### Adjusting biaxial strain in the (010) plane to reach a target mean nearest-neighbour distance for HfZn2SnO6 (P2_1/c)

PBEsol calculations in VASP are used to find the biaxial strain in the (010) plane at which HfZn2SnO6 (P2_1/c) has a mean nearest-neighbour distance of 2.0145 Å, to within 0.0010 Å. Only the settings -3, -1.5, 0, +1.5 and +3 % are open for runs.

The first run, at 0 %, gives 2.0197 Å.
So far the result is too high. Because stretching a crystal usually moves its atoms apart, the search moves to -1.5 %. The result there is 2.0148 Å.
That is near enough to 2.0145 Å, so the search ends after two runs.